## Selecting among crystals that contain tin by band gap

The aim is a crystal among 9 crystals that contain tin whose band gap is 1.3 eV, within 0.1 eV. The band gap is obtained with LAK in VASP 6.6.1 for one candidate after another.

The following values of volume per atom come from earlier calculations on the candidates.

\begin{tabular}{lrr}
\hline
candidate & structure & volume per atom (Å³) \\
\hline
TiSnPb2O6 & P4/mmm & 13.159 \\
Sr3SnO & Pm-3m & 28.105 \\
Sn3N4 & Fd-3m & 13.395 \\
SiSn & wurtzite & 28.385 \\
Ti2SnPb3O9 & Cm & 13.417 \\
SnC & P3m1 & 16.556 \\
Si2Ge3Sn & Cc & 24.597 \\
SiGe2Sn & R3m & 26.199 \\
Pt3Sn & Cu3Au type & 16.965 \\
\hline
\end{tabular}

Among crystals that contain tin, a larger volume per atom has mostly gone with a smaller band gap in earlier results. The search uses this to pick the next candidate. A first calculation for TiSnPb2O6 yields 2.4 eV. With the value too high, the next candidate is Pt3Sn, with a larger volume per atom (16.965 Å³). It yields 0.0 eV. A straight line through the last two results puts the target at a volume per atom of about 14.903 Å³. Ti2SnPb3O9 comes nearest among those left, at 13.417 Å³, and gives 2.9 eV. By a straight line through the two latest results, the target lies near a volume per atom of 15.375 Å³. The nearest remaining candidate is SnC, with 16.556 Å³, which gives 1.3 eV. The crystal matches the target of 1.3 eV. The search ends after four runs.